Calculations with PBEsol in Quantum ESPRESSO serve to find the biaxial strain in the (001) plane at which the maximum zone-centre phonon frequency without LO shift of HfSiS (P4/nmm) equals 336 cm⁻¹ within 3 cm⁻¹. Runs could be performed at -1, 0, +1 and +2 % and at no other settings.

Starting at 0 %, the result is 374 cm⁻¹. The value is too high, but one run cannot show the direction. A second run at -1 % gives 391 cm⁻¹. By a linear estimate from the last two runs, the target lies at about +2.2 %. The nearest setting, +2 %, yields 337 cm⁻¹. This lies within the tolerance, and the search ends after three runs.